This search looks for the isotropic strain that brings the pressure of CuI (zinc blende) to 2.6 GPa within 0.3 GPa, using the unnamed plane-wave code with PBE. The settings available for a run are -3, -2.5, -2, -1.5, -1, -0.5, +0.5, +1, +1.5, +2, +2.5 and +3 %, and nothing in between.

Running at +1.5 % first, we obtain -1.6 GPa. The current result is too low. It is known that compressing the lattice raises the pressure, so the search continues with -1 %. This gives 1.3 GPa. A straight line through the last two runs reaches the target at about -2.12 %. The nearest available setting is -2 %, which gives 2.8 GPa. Since the value is within the tolerance, the workflow stops at this point.